Tuning the volume per atom of Si3C (R3m) by biaxial strain in the (0001) plane

The question is at which biaxial strain in the (0001) plane the volume per atom of Si3C (R3m) reaches 14.165 Å³, within 0.050 Å³. Calculations with PBEsol in SIESTA answer it. Runs are available only at -2.4, -1.2, 0, +1.2 and +2.4 %.

Run one is at 0 % and gives 14.422 Å³.
The last result was too high. The next setting was chosen on the side indicated by a known effect. That effect is that stretching a crystal usually gives it more volume. With -2.4 %, the value is 13.915 Å³.
A straight line through the last two runs reaches the target at about -1.2 %. The nearest available setting is -1.2 %. It gives 14.163 Å³.
The target of 14.165 Å³ is reached within the tolerance. The search ends here after three runs.